### Biaxial strain in the (0001) plane and the maximum zone-centre phonon frequency without LO shift of Ga3InSeS3 (P3m1)

This search determines the biaxial strain in the (0001) plane that brings the maximum zone-centre phonon frequency without LO shift of Ga3InSeS3 (P3m1) to 349.21 cm⁻¹ (tolerance 0.90 cm⁻¹). Each run is a PBE+D3(BJ) calculation in GPAW 26.7.0. Runs are available only at -0.8, 0, +0.8 and +1.6 %.

At −0.8 %, the starting point, the result is 355.20 cm⁻¹.

The starting run, at the edge of the range, returned a value above the target. This leaves settings on a single side. The run with +0.8 % follows and yields 343.15 cm⁻¹.

A straight line through the last two runs reaches the target at about 0.00 %. The nearest available setting, 0 %, gives 348.67 cm⁻¹.

The search is complete after three runs, since this value is within the tolerance.